The task is to find, among 11 crystals of space group R-3, one with a minimum direct gap of 5.86 eV ± 0.20 eV. Candidates are calculated one after another with PBE+D3(BJ) in CP2K 2026.2. All calculations start from structures that were relaxed earlier with PBE.

As a guide, the mean atomic mass of each candidate, already known, is listed in the following table.

```
candidate   mean atomic mass (u)
CsBiF6                     56.98
MgSiO3                     20.08
KSbN2O8                    26.41
Ba2MgB6O12                 26.47
GaInO3                     46.51
NaSbO3                     38.55
AlGaO3                     28.94
KSbO3                      41.77
ZnGeO3                     37.20
ZnSnO3                     46.42
Al2O3                      20.39
```

For crystals of space group R-3, earlier results suggest that the mean atomic mass and the minimum direct gap mostly move in opposite directions. Candidates with a higher mean atomic mass are therefore expected to have a smaller minimum direct gap.

We start with CsBiF6. Its minimum direct gap comes out as 2.75 eV. The value is too low. We move to a lower mean atomic mass and take ZnGeO3 (37.20 u), which gives 2.19 eV. This runs against the rule of thumb: the result for ZnGeO3 lies further from the target. The mean atomic mass is therefore not the only thing that matters, and the search proceeds. Since the value is too low, the next crystal should have a lower mean atomic mass. The choice is MgSiO3, at 20.08 u, and it yields 5.86 eV. The deviation is within the tolerance. The crystal sought has therefore been found after three runs.